The pressure at which the density of states near the Fermi level of Co2PI (P-6m2) reaches 0.712 states/eV per atom, within 0.005 states/eV per atom, is determined from revTPSS calculations performed with VASP. The geometries used here were obtained from an earlier relaxation with PBE. Calculations were restricted to 0, 5, 10 and 15 GPa.

The search is started at 0 GPa, where 0.759 states/eV per atom is obtained.
The value from the first run at an extreme setting was found to be too high, which left settings on one side only. 5 GPa was taken next and gave 0.709 states/eV per atom.
The result falls within the tolerance, and the search was terminated at this point.
Interpolation between the runs places a value of exactly 0.712 states/eV per atom at about 4.70 GPa.